The question is which of 8 crystals that contain aluminium has a minimum direct gap of 3.38 eV, to within 0.10 eV. Candidates are calculated one after the other with PBE in CP2K 2026.2. The atomic positions and cell shapes had been optimised with r2SCAN in advance. The table below lists the candidates together with their mean atomic mass, which is already known.

| candidate | structure | mean atomic mass (u) |
|---|---|---|
| TaAlO4 | Cmc2_1 | 45 |
| LaAlO3 | R-3c | 43 |
| SrAl2SnO6 | I-42m | 36 |
| AlGaIn6Te8 | Amm2 | 113 |
| BaMg3Nb2Al2O12 | I4mm | 32 |
| SrZrAl2O6 | P4/mmm | 33 |
| GaAlSb2 | Cm | 85 |
| RbAlSiO4 | P6_3 | 29 |

Among crystals that contain aluminium, a higher mean atomic mass mostly goes with a smaller value of the minimum direct gap, according to earlier results. The search uses this relation.

The calculation begins with LaAlO3 and yields 3.86 eV. Too high a value calls for a higher mean atomic mass. The candidate TaAlO4, with 45 u, is calculated next and gives 3.43 eV. With this result the sought crystal is found. The search is complete.